Adjusting uniaxial strain along z to reach a target energy above the undeformed crystal in Al2O3 (corundum)

The aim is to find the uniaxial strain along z that brings the energy above the undeformed crystal of Al2O3 (corundum) to 3.1 meV/atom, to within 0.5 meV/atom. Each run is a calculation with LDA in the unnamed plane-wave code. Calculations are available only at +0.75, +1.5, +2.25 and +3 %.

Starting at +2.25 %, the result is 6.4 meV/atom.
The value found up to this point is too high. The energy rises as the crystal is deformed further, so the search moves to +0.75 %, where the result is 0.7 meV/atom.
The results at +0.75 % and +2.25 % bracket the target. The next setting, +1.5 %, lies between them and gives 2.9 meV/atom.
Since the value is now within the tolerance, no further runs are needed. The search took three runs in all.

The runs are listed here in the order in which they were made.

```
strain (%),energy above the undeformed crystal (meV/atom)
2.25,6.4
0.75,0.7
1.5,2.9
```